For ZrTaW2Si8 (C222), the strain along [100] under uniaxial stress giving a density of 8.418 g/cm³ within 0.007 g/cm³ is sought through PBEsol calculations in the unnamed code. Runs are available at -3, -2, -1 and 0 % and at no intermediate values.

A first calculation at 0 % returns 8.368 g/cm³.

Because stretching a crystal usually lowers its density, a result that is too low points to −1 % as the next setting. This run gives 8.414 g/cm³. This value is within the tolerance, and the search stops here after two runs.